# A search over crystals of space group P-43m that contain phosphorus for a target Young's modulus

Take 11 crystals of space group P-43m that contain phosphorus. We look for a Young's modulus of 90.89 GPa, with a tolerance of 3.00 GPa. We calculate one crystal after another with SevenNet-0 in SevenNet.

Earlier calculations already give the mean nearest-neighbour distance for each candidate. The table shows them.

\begin{tabular}{lr}
\hline
candidate & mean nearest-neighbour distance (Å) \\
\hline
Al4AsP3 & 2.40 \\
Y3ZnTlP4 & 2.64 \\
Ga4PN3 & 2.06 \\
AlIn3P4 & 2.47 \\
GaIn3P4 & 2.48 \\
Ga3BP4 & 2.16 \\
Al3InP4 & 2.41 \\
Ga4As3P & 2.44 \\
Ga4Sb3P & 2.53 \\
Y4ZnP4O & 2.28 \\
GaB3P4 & 2.04 \\
\hline
\end{tabular}

Earlier results give us a hint for crystals of space group P-43m that contain phosphorus. Those with a larger mean nearest-neighbour distance mostly have a lower Young's modulus. We let this guide the choice.

1. The search begins with Ga4PN3. Its Young's modulus is 106.76 GPa.
2. The value is above the target. Next comes a crystal with a larger mean nearest-neighbour distance: Ga3BP4, at 2.16 Å. Its result is 95.74 GPa.
3. The result is too high, so the next mean nearest-neighbour distance should be larger. Y4ZnP4O has 2.28 Å. It gives 104.01 GPa.
4. That is a step back. Y4ZnP4O moved away from the target, against the trend. So the mean nearest-neighbour distance alone does not decide it. Since the value exceeded the target, Al4AsP3, with its larger mean nearest-neighbour distance of 2.40 Å, was taken next, giving 89.65 GPa.

That is close enough to the target. This crystal is the one, and it took four runs to find.